Using VASP and PBE, we search for the pressure at which GaInO3 (C2/m) reaches a density of 6.10 g/cm³ within 0.02 g/cm³. Calculations are available only at the following settings: 0, 2.5, 5 and 10 GPa.

We begin at 0 GPa and obtain 6.00 g/cm³.

So far the result is too low. We know that pressure raises the density. Following that, the next run uses 2.5 GPa and yields 6.11 g/cm³.

With 6.11 g/cm³ at 2.5 GPa, the target is met. In total, two runs were needed.